Using UPET with PET-OMAD-S, we searched for the pressure that brought the density of CdSe (zinc blende) to 5.667 g/cm³, within a tolerance of 0.040 g/cm³. Only the settings 0, 2, 4, 6 and 8 GPa were available for the calculations.

A first calculation was performed at 4 GPa and yielded 6.034 g/cm³. Because pressure raises the density and the last result was too high, the search proceeded to 0 GPa. This run gave 5.645 g/cm³. With this value within the tolerance, the search ended.